**Screening crystals that contain cadmium for a target minimum direct gap**

Our question: which of 14 crystals that contain cadmium has a minimum direct gap of 2.995 eV, within 0.100 eV? We calculate the minimum direct gap for one candidate at a time, with PBE0@PBE in GPAW 26.7.0. The structures used here were not relaxed with the same method. They had been relaxed with r2SCAN first. To guide the choice, we use the mean atomic mass. It is known for all candidates, as listed below.

```
candidate,mean atomic mass (u)
CsCdAs3O6 (R3),51
Cd3Se2S (P3m1),88
MgCd2SeS2 (Imm2),65
Cd3HgS4 (P3m1),83
CdMoSiO6 (P312),37
Mg3Zn2CdTe6 (P3m1),90
CdPbSeS (Pmm2),108
CdSnO3 (Cm),56
MgCd7O8 (Cm),59
ZnCd2HgTe4 (P3m1),125
Cd4PbS5 (C2/m),82
ZnCd2WN4 (Pc),66
Cd4Se3S (P3m1),90
Cs2CdSe2O6 (R-3m),57
```

Here a rule from crystals that contain cadmium helps. As the mean atomic mass goes up, the minimum direct gap mostly goes down in these crystals. We choose accordingly. First up: Cd4Se3S. We get a minimum direct gap of 2.183 eV. To bring the value up, the next candidate has a lower mean atomic mass: Cd4PbS5 (82 u). The result is 3.024 eV. This crystal meets the target, 2.995 eV, and we stop after two runs.